The task is to find the biaxial strain in the (0001) plane at which Ga2Ge2S5 (P-3m1) has a density of 4.39 g/cm³, within 0.01 g/cm³. Each trial is an r2SCAN+rVV10 calculation in VASP. We are restricted to the settings -3.6, -2.4, -1.2 and 0 %, since runs are possible at these and at no others.

The opening run is made at 0 %, and it returns 4.33 g/cm³. Our value is too low at this stage. Since stretching a crystal usually lowers its density, the next setting to try is -2.4 %, and it gives 4.45 g/cm³. A linear estimate from the last two runs puts the target at roughly -1.2 %. The nearest setting we can use is -1.2 %, and there the result is 4.39 g/cm³. This meets the target of 4.39 g/cm³ within the tolerance, and the search ends after three runs.